Calculations with SevenNet-l3i5 in SevenNet serve to establish the thickness of a film with (001) faces at which HfTi2N3 (Immm) attains a mean nearest-neighbour distance of 2.131 Å, within 0.001 Å. The available runs are restricted to the settings 4.6, 9.2, 13.7 and 18.3 Å.

Starting at 4.6 Å, the calculation returns 2.102 Å.

Because the initial run was made at the extreme setting and its value was too low, the search could continue in one direction only. At 13.7 Å the value is 2.124 Å.

Moving further in the same direction, to 18.3 Å, gives 2.131 Å, since the previous step was insufficient.

The value is within the tolerance of the target, so the search stops here, after three runs in total.